For Si5Ge3Sn4 (Cm), the pressure required to bring the lattice parameter a to 9.9753 Å, within 0.0200 Å, was established by a series of PBE calculations with CP2K 2026.2. The available settings are restricted to 0, 2, 4, 6 and 8 GPa.

The first calculation, performed at 2 GPa, yielded 10.1881 Å. The value obtained so far was too high. Since pressure usually shortens the lattice parameters, the search moved to 6 GPa, which gave 9.9694 Å. Agreement within the tolerance was thereby reached after two runs, and the search was ended.